The goal is a band gap of 4.0 eV, with a tolerance of 0.2 eV. We go through 11 films that contain oxygen one at a time and calculate the band gap with r2SCAN+rVV10 in the unnamed plane-wave code. The table below collects the mean nearest-neighbour distance of the candidates from earlier calculations.

| candidate | crystal structure | film | mean nearest-neighbour distance (Å) |
|---|---|---|---|
| YVO4(101) | I4_1/a | 4.6 Å | 1.79 |
| MgVO3(010) | Cmcm | 20.3 Å | 1.82 |
| MgZnO2(010) | Pmc2_1 | 5.6 Å | 1.89 |
| TaInO4(010) | P2/c | 11.6 Å | 1.95 |
| SiGeO4(110) | I4_1md | 6.5 Å | 1.75 |
| Mg2ZnHgO4(010) | Amm2 | 12.0 Å | 1.96 |
| MgNiO3(0001) | R-3 | 9.0 Å | 1.87 |
| Nb2O5(010) | Pmmn | 6.4 Å | 1.86 |
| SrNiO3(10-10) | P6_3mc | 9.3 Å | 2.00 |
| Ru3W3S2O10(100) | – | 10 Å, S at the surface | 1.97 |
| Sr2Ca2BiSbO(100) | I4mm | 7.1 Å | 2.73 |

Among films that contain oxygen, a larger mean nearest-neighbour distance mostly goes with a smaller band gap, according to earlier results. The search uses this to choose among the candidates. First, we calculate Ru3W3S2O10(100) and obtain 0.0 eV. To bring the result up toward the target, we choose a smaller mean nearest-neighbour distance: SiGeO4(110) with 1.75 Å, giving 3.8 eV. That identifies the crystal in question, which ends the search after two runs.